The aim here is to find the biaxial strain in the (001) plane that gives AlGa2P3 (I-4m2) a strain normal to the plane of 0.69 %, within 0.10 %. All runs use PBE, in GPAW. Runs are available only at -1.5, -0.75, +0.75 and +1.5 %.

The first run, at −1.5 %, gives 1.37 %.

The result so far is too high. Since a crystal that is stretched in a plane usually gets thinner across it, the next setting is −0.75 %. It gives 0.68 %.

The result is close enough to the target. The search took two runs.

By interpolation between the runs, 0.69 % itself would lie at about −0.761 %.